The task here is to find the strain along [100] under uniaxial stress at which Sn2AsBr (Amm2) has a uniaxial stress of 1.16 GPa, allowing 0.10 GPa either way. The calculations use rev-vdW-DF2 in VASP 6.6.1. For this question, I am limited to -3, -1.5, +1.5 and +3 %.

I start with a run at -1.5 % and obtain -0.54 GPa. My result is too low at this point. Since more stretching needs more tensile stress, the next setting should be +1.5 %. It gives 0.59 GPa.

A linear estimate based on the last two runs gives about +3.0 %. Since +3 % is the nearest setting available, I run it and find 1.19 GPa. That meets the tolerance, and the search is complete.